The band gap of Si7SnC8 (Cm) was to be brought to 1.78 eV, within 0.02 eV, by choosing the shear strain between [001] and [010]. Each run used r2SCAN in VASP 6.6.1. Runs were possible only at 0, +1.5, +3 and +4.5 %.

At +1.5 %, the first run gave 1.88 eV. The value was above the target. With a single run the direction was unknown, so a second run followed at +3 %, giving 1.77 eV. This was within the tolerance, and the search for 1.78 eV ended after two runs. By interpolation, the exact target of 1.78 eV lay at about +2.86 %.